**Matching a target ionisation energy within films with (11-20) faces**

The search looks among 14 films with (11-20) faces for one with an ionisation energy of 4.927 eV, to within 0.040 eV. Candidates are calculated one after the other with LDA in PySCF 2.15.1. Structural relaxation was done beforehand with PBE, a different method from that of the calculations themselves. The following values of band gap come from earlier calculations on the candidates.

```
candidate	crystal structure	film	band gap (eV)
SnC(11-20)	P3m1	3.6 Å	0.36
Pb2TeS(11-20)	R-3m	8.9 Å	1.10
SnPbSeS(11-20)	R3m	8.5 Å	0.93
InSb(11-20)	wurtzite	9.4 Å	0.91
CdSnTe2(11-20)	R-3m	8.9 Å	0.30
Hg2TeSe(11-20)	P3m1	9.1 Å	0.74
InBP2(11-20)	P3m1	3.7 Å	0.84
AlInAs2(11-20)	R3m	8.4 Å	1.17
Al5AsP4(11-20)	R3m	7.9 Å	1.31
Al2InP3(11-20)	P3m1	6.0 Å	0.55
GeSn4Te4Se(11-20)	R3m	6.6 Å	0.50
SnPb2Se2S(11-20)	P3m1	6.5 Å	0.48
SiC2(11-20)	P3m1	5.9 Å	0.35
GeSn2Pb(11-20)	P3m1	4.6 Å	0.25
```

The choice is guided by a trend seen in earlier results for films with (11-20) faces: those with a larger band gap mostly show a higher ionisation energy.

For the first candidate, SnC(11-20), the result is 4.448 eV. Since the value is too low, the search turns to a larger band gap, choosing Hg2TeSe(11-20) (0.74 eV). It gives 5.462 eV. Joining the last two results with a straight line points to a band gap of roughly 0.54 eV. Of those left, Al2InP3(11-20), at 0.55 eV, is nearest. It gives 5.663 eV. The result for Al2InP3(11-20) moved away from the target, against the rule of thumb, so the band gap is not all that counts. The search continues. To bring the value down, a crystal with a smaller band gap is chosen: SnPb2Se2S(11-20), at 0.48 eV. It gives 4.826 eV. On a straight line through the two latest results, the target corresponds to a band gap near 0.49 eV. Next is GeSn4Te4Se(11-20), the closest of those left at 0.50 eV. It gives 4.944 eV. This crystal is the one that was looked for, so the search ends after five runs.